This search targets a maximum zone-centre phonon frequency without LO shift of 466.4 cm⁻¹, within 2.0 cm⁻¹, for FeSi (P2_13). The variable is the pressure, and PET-OMAD-S calculations in UPET supply each value. We restrict the runs to 0, 4, 8, 12 and 16 GPa, and no intermediate settings are computed.

The first run, at 16 GPa, gives 516.0 cm⁻¹. With the first run at the edge of the range and its value too high, every remaining candidate lies on one side. The search turns to 12 GPa and obtains 504.3 cm⁻¹. Drawing a straight line through the two latest results puts the target near -1.0 GPa. At 0 GPa, the closest setting on offer, the result is 467.0 cm⁻¹. With this result inside the tolerance, the search concludes.